## Screening of magnesium vacancies for a given defect formation energy

Which of 10 magnesium vacancies reaches a defect formation energy of 7.2 eV, within 0.3 eV? We answer by computing candidates in turn with SevenNet-0 in SevenNet. Previous calculations provide the outward shift of the neighbours for all candidates. The table below collects them.

| candidate | crystal structure | defect | mean outward shift of neighbours (Å) |
|---|---|---|---|
| MgSiAs2 | R-3m | Mg vacancy, cell of 51 atoms | 0.054 |
| MgHf2ZnO6 | R3 | Mg vacancy, cell of 39 atoms | 0.200 |
| Mg2GeO4 | Imma | Mg vacancy (site 1 of 3), cell of 27 atoms | 0.112 |
| MgCuSb | half-Heusler | Mg vacancy, cell of 23 atoms | -0.031 |
| MgIr2O4 | spinel | Mg vacancy, cell of 27 atoms | 0.200 |
| SrMgSe2 | R-3m | Mg vacancy, −1.5% biaxial strain in the (0001) plane, cell of 27 atoms | 0.110 |
| Mg5ZnS6 | Cmmm | Mg vacancy (site 2 of 3), cell of 23 atoms | 0.052 |
| Mg5ZnO6 | Cm | Mg vacancy (site 5 of 5), cell of 35 atoms | 0.193 |
| MgAlB4 | Immm | Mg vacancy, cell of 23 atoms | -0.027 |
| Mg5Hg3 | P6_3/mcm | Mg vacancy (8-fold site), cell of 31 atoms | -0.058 |

In earlier results for magnesium vacancies, a larger outward shift of the neighbours usually accompanies a higher defect formation energy. Candidates are chosen with this in mind.

We start with the Mg vacancy in MgCuSb, which gives 1.1 eV. The result undershoots. A larger outward shift of the neighbours should help, so we take the Mg vacancy in MgHf2ZnO6 (0.200 Å). It returns 7.1 eV. The search is complete after two runs, as this crystal meets the target within the tolerance.